### Finding the pressure that gives Hg2PF (R3m) a chosen density

At what pressure does the density of Hg2PF (R3m) reach 10.6 g/cm³, to within 0.1 g/cm³? We answer this with calculations using PBEsol in VASP. The choice is restricted to 0, 1.5, 3, 4.5 and 6 GPa, since these are the only settings at which a run can be made.

The search opens with a run at 1.5 GPa, which gives 8.4 g/cm³. So far the value is too low. Physics gives a clear hint here: pressure raises the density. Following that hint, we move to 4.5 GPa and obtain 10.6 g/cm³. The search is finished, since this value is close enough to 10.6 g/cm³. It took two runs.